**Matching a wanted substitution energy within chlorine-doped crystals: a computational search**

Using UPET with PET-OMat-S, we calculate the substitution energy of 13 chlorine-doped crystals, one at a time, until one reaches −0.7 eV within 0.1 eV. From earlier calculations, the candidates have the following values of distance to the site's neighbours.

| candidate | crystal structure | defect | mean distance to neighbours (Å) |
|---|---|---|---|
| TiTaC2 | R-3m | Cl-doped, cell of 28 atoms | 2.4734 |
| HfCu2Se3 | C2/m | Cl-doped, cell of 24 atoms | 2.8845 |
| CaS | R-3m | Cl-doped, +1.2% biaxial strain in the (111) plane, cell of 32 atoms | 2.9680 |
| BeTe | zinc blende | Cl-doped, cell of 54 atoms | 2.5683 |
| PdS2 | Pa-3 | Cl-doped, cell of 24 atoms | 2.5273 |
| Zr3Hf2S10 | – | Cl-doped, sheet, cell of 30 atoms | 2.7200 |
| MgCd2SeS2 | Cm | Cl-doped, −2.4% biaxial strain in the (11-20) plane, cell of 24 atoms | 2.7359 |
| Pt3Se4S2 | – | Cl-doped, sheet, cell of 27 atoms | 2.6184 |
| Ca2Si3C | R32 | Cl-doped, cell of 24 atoms | 2.6107 |
| MgSe | rock salt | Cl-doped, cell of 54 atoms | 2.8644 |
| WSeS | – | Cl-doped, sheet, cell of 36 atoms | 2.5119 |
| Zn3Cd3Se2S4 | P3m1 | Cl-doped, cell of 36 atoms | 2.7613 |
| AgSnSe2 | R-3m | Cl-doped, cell of 28 atoms | 2.9809 |

In earlier results for chlorine-doped crystals, candidates with a larger distance to the site's neighbours were mostly those with a lower substitution energy. This informs which one we try next.

1. Starting with Cl-doped Zn3Cd3Se2S4, we obtain a substitution energy of 0.2 eV.
2. The value is above the target. The next candidate should have a larger distance to the site's neighbours. Cl-doped AgSnSe2 has 2.9809 Å, and it gives −0.8 eV.

The search ends here, since this crystal is the one that matches −0.7 eV.